Target band gap among crystals that contain boron

Among 11 crystals that contain boron, the workflow seeks one with a band gap within 0.200 eV of 1.416 eV, calculating the band gap with HSE06 in VASP for one candidate at a time. Structure relaxation was done separately, with PBEsol.

The following table gives the mean atomic mass of every candidate, known in advance.

```
candidate	structure	mean atomic mass (u)
BP	rock salt	21
BPO4	I-4	18
VGe2B	P3m1	52
InB3N4	P-43m	25
BAs	zinc blende	43
Sc3PbB	Pm-3m	71
AlB4As4N	R3m	38
GaInBAs3	P3m1	70
AlB3P2N2	P3m1	19
Pb3BPO3	P6_3/mmc	89
AlB3N4	P-43m	14
```

In earlier results on crystals that contain boron, mean atomic masses and band gaps mostly move in opposite directions, a higher mean atomic mass going with a smaller band gap. The search relies on this. Starting with BPO4, the result is 9.396 eV. Too high. A candidate with a higher mean atomic mass is next, Pb3BPO3 (89 u), which gives 0.000 eV. From a straight line through the last two runs, the target lies near a mean atomic mass of 78 u. Sc3PbB (71 u) is nearest among the rest and gives 0.000 eV. Next, with a lower mean atomic mass: VGe2B (52 u), giving 0.000 eV. The result lies below the target, so the search moves to a lower mean atomic mass. AlB4As4N, at 38 u, gives 1.487 eV. This crystal is the one sought, and the search ends.